LaLuO3 (P3m1): setting the density by biaxial strain in the (0001) plane

Calculations with MACE-MPA-0, run in MACE 0.3.16, are used to find the biaxial strain in the (0001) plane at which LaLuO3 (P3m1) has a density of 8.07 g/cm³ to within 0.01 g/cm³. No settings other than -1.6, -0.8, 0, +0.8 and +1.6 % are available for calculation.

A first run at 0 % yields 8.19 g/cm³.
+0.8 % is chosen next because the value is too high and stretching a crystal usually lowers its density. It gives 8.13 g/cm³.
A linear estimate from the last two runs puts the target near +1.60 %. The closest setting available, +1.6 %, gives 8.07 g/cm³.
That meets the target of 8.07 g/cm³ within the tolerance, and the search stops after three runs.